The aim is to find, among 12 crystals of three elements, a crystal whose formation energy is -0.346 eV/atom to within 0.050 eV/atom. The formation energy was computed with PBEsol in VASP, one candidate at a time. Below, the candidates are listed together with their mean nearest-neighbour distance from earlier calculations.

| candidate | structure | mean nearest-neighbour distance (Å) |
|---|---|---|
| GaBiTe3 | C2/m | 2.87 |
| FeNi2Au | R-3m | 2.49 |
| Al3AsP2 | C222_1 | 2.38 |
| CoNiSe4 | P2/m | 2.37 |
| GaInSb2 | P-4m2 | 2.71 |
| KSbO3 | R-3 | 2.12 |
| BaAg2Se2 | I4/mmm | 2.86 |
| CoRu2W | P4/mmm | 2.64 |
| PdPtS2 | P-3m1 | 2.49 |
| BaCd3O4 | Pm-3m | 2.47 |
| CsClO4 | F-43m | 1.77 |
| V6CN2 | P312 | 1.98 |

For crystals of three elements, earlier results indicate that the formation energy is mostly higher where the mean nearest-neighbour distance is larger. The choice of candidates follows this trend. A first calculation for V6CN2 gives -0.956 eV/atom. The value lies below the target. A crystal with a larger mean nearest-neighbour distance is therefore next: CoNiSe4, whose mean nearest-neighbour distance is 2.37 Å. It gives -0.340 eV/atom. This meets the target: CoNiSe4 gives -0.340 eV/atom. In total, two runs were made.